We look for a crystal among 12 sheets that contain selenium whose electron affinity is 4.463 eV, to within 0.040 eV. Each candidate is calculated in turn, using HSEsol in VASP 6.6.1. The geometries used here come from an earlier relaxation with PBE+D3(BJ). For each candidate, the band gap is already available from earlier calculations. These values are collected in the following table.

```
candidate                           form  band gap (eV)
InSe       turned 180°, Se over a hollow          1.607
As2Se3                      single layer          2.207
WSe2                            2 layers          1.774
GaSe       turned 180°, Se over a hollow          2.219
WMoSe4                          2 layers          1.682
In2SeS                          2 layers          2.004
MoSe2                       single layer          2.139
Al2SeS              parallel, Se over Al          2.393
BiSbSe2I2                   single layer          1.829
PtSe2      parallel, Se over a deeper Se          0.629
Ga4TeSe3                        2 layers          1.899
GeSn3Se8                        2 layers          0.855
```

Among sheets that contain selenium, a larger band gap mostly goes with a smaller electron affinity. The search uses this rule to choose the next candidate.

1. The first candidate is WMoSe4. Its electron affinity comes out as 3.797 eV.
2. The result falls short of the target. So we choose GeSn3Se8, whose band gap is smaller at 0.855 eV. Its result is 5.549 eV.
3. The target is lower than this result. A candidate with a larger band gap is therefore chosen. InSe, at 1.607 eV, gives 4.482 eV.

This crystal fulfils the target of 4.463 eV. The search is complete.